The task: find the strain along [001] under uniaxial stress at which GaInN2 (Cm) has a density of 6.296 g/cm³, within 0.010 g/cm³. We use PET-OMat-S in UPET 0.3.1 for each run. Keep the available settings in mind. They are -3, -1.5, 0, +1.5 and +3 %, and nothing in between.

Our first setting is 0 %. It gives 6.411 g/cm³. The last value was too high. Since stretching a crystal usually lowers its density, the right move is toward +3 %. The result there is 6.299 g/cm³. That is within the tolerance, so the search stops here.